## How the strain along [0001] under uniaxial stress sets the volume per atom of NbW3S8 (P-6m2)

We want to find the strain along [0001] under uniaxial stress at which the volume per atom of NbW3S8 (P-6m2) reaches 17.84 Å³, within 0.03 Å³. To answer this, we run PBE+D3(BJ) calculations in VASP. We are restricted here to a fixed set of settings, namely -2, -1, 0, +1 and +2 %.

We begin at -1 %, which gives 17.50 Å³. We know that stretching a crystal usually gives it more volume. With the current value too low, this points to +1 % as the next setting, and the run there gives 17.83 Å³. Since this falls within the tolerance, the search ends after two runs.